**Setting the lattice parameter c of BP (wurtzite) by adjusting the share of P replaced by As**

Using MS-B86bl as run in VASP, calculations are performed for BP (wurtzite) at several values of the share of P replaced by As until its lattice parameter c lies within 0.010 Å of 5.528 Å. Only the settings 0, 25, 50, 75 and 100 % are available for the runs.

The search begins at 100 %, where the result is 5.598 Å. With the first run at an extreme setting and its value too high, all remaining choices lay on one side. Of these, 50 % was taken next. Its result was 5.449 Å. A linear estimate from the last two points puts the target at roughly 77 %. The next run is therefore made at 75 %, the nearest available setting, and gives 5.524 Å. The value now agrees with the target of 5.528 Å within the tolerance, and the search is complete after three runs.